### Controlling the density of LiF (rock salt) with the biaxial strain in the (111) plane

Our aim is a density of 2.742 g/cm³ for LiF (rock salt), within 0.009 g/cm³, by choosing the biaxial strain in the (111) plane. We find the right setting through PET-MAD-S 1.6 calculations done with UPET 0.3.1. We are restricted here to a fixed set of settings, namely -2, -1, 0, +1 and +2 %.

At 0 %, the first calculation yields 2.681 g/cm³.

We know that stretching a crystal usually lowers its density. With the current value too low, this points to -1 % as the next setting, and the run there gives 2.725 g/cm³.

That step helped, though not enough, so we continue to -2 %. The result there is 2.771 g/cm³.

Between -2 % and -1 % there is no further setting to try, and the target of 2.742 g/cm³ sits between their results without either one being close enough. We therefore report -1 %, whose result of 2.725 g/cm³ is the closer one. If the value changed linearly between the two, the target would be reached at about -1.4 %.